For CuAgS (P4/nmm), the biaxial strain in the (100) plane is to be found at which the volume per atom comes to 15.51 Å³, with a tolerance of 0.02 Å³. The runs are done with PBEsol in VASP. The runs are restricted to 0, +1.2, +2.4 and +3.6 %.

At 0 %, a value of 15.28 Å³ is found in the first run. Because stretching a crystal usually gives it more volume, a value that is too low indicates on which side the next setting should lie. The setting +1.2 % was taken and yielded 15.40 Å³. Linear estimation from the last two runs points to about +2.3 %, so +2.4 % is used as the nearest setting. This yields 15.52 Å³. This result is accepted, as it falls within the tolerance of the target. The search required three runs.